Among 14 crystals of space group C2/m, a crystal with a mean nearest-neighbour distance of 2.47 Å, within 0.04 Å, is sought. The candidates are calculated individually with PET-MAD-S 1.6+D3(BJ) in UPET.

Each candidate is listed below together with its known mean atomic mass.

| candidate | mean atomic mass (u) |
|---|---|
| Ca3MgCl8 | 36 |
| Sc5AlN6 | 28 |
| As2Se3 | 77 |
| AuBiCl4 | 91 |
| Ti3GeO8 | 29 |
| Ba3Cd2As4 | 104 |
| Ga2Se5 | 76 |
| TiSn2S6 | 53 |
| HfPtSe4 | 115 |
| CaC2 | 21 |
| BaSrCa4F12 | 34 |
| In4Se3S | 91 |
| CuBiCl4 | 69 |
| Bi4AsTe4Cl | 146 |

Previous calculations on crystals of space group C2/m show that a larger mean nearest-neighbour distance is mostly found together with a higher mean atomic mass. The next candidate is chosen with this in mind.

The first result, for Ba3Cd2As4, is 2.88 Å. Since the value exceeds the target, the next candidate has a lower mean atomic mass. This is TiSn2S6 (53 u), which yields 2.50 Å. This is the crystal that was sought, and the search ends here.